Finding a wanted formation energy among crystals that contain lanthanum

I sought, among 16 crystals that contain lanthanum, a crystal with a formation energy of -0.68 eV/atom within 0.10 eV/atom. The formation energy was computed with r2SCAN in the unnamed code, one candidate at a time.

Earlier calculations provide the volume per atom of every candidate, and I collect them here.

| candidate | structure | volume per atom (Å³) |
|---|---|---|
| KLaHf2O6 | I-42m | 13.633 |
| La3AlN | Pm-3m | 26.510 |
| KLaH2 | P-3m1 | 19.760 |
| La3Tl | Cu3Au type | 32.558 |
| Ca3LaSn2 | P-3m1 | 30.920 |
| LaS | rock salt | 25.522 |
| La5As4P | Immm | 29.438 |
| LaLuRh6B4 | P6/mmm | 13.283 |
| LaTiNO2 | Pmma | 12.293 |
| La2BiO2 | I4/mmm | 23.678 |
| La2YAl3O9 | P4/mmm | 10.571 |
| LaScAlGaO6 | R3 | 10.852 |
| La3Sc | Imm2 | 34.376 |
| LaO2 | I4/mmm | 13.645 |
| KLaZr2O6 | Fm-3m | 14.172 |
| LaInSe3 | Pnma | 26.862 |

In earlier results for crystals that contain lanthanum, the volume per atom and the formation energy have mostly risen together, a larger volume per atom going with a higher formation energy. I follow this trend in picking the next candidate.

A first calculation, for LaInSe3, gives -1.49 eV/atom.

The result is below the target. Moving to a larger volume per atom, I took La3Tl, at 32.558 Å³, which gives -0.32 eV/atom.

The straight line through the previous two points meets the target at a volume per atom near 30.805 Å³. I chose Ca3LaSn2, at 30.920 Å³, as the nearest remaining candidate and found -0.71 eV/atom.

That matches the target of -0.68 eV/atom, and the search among the crystals is complete.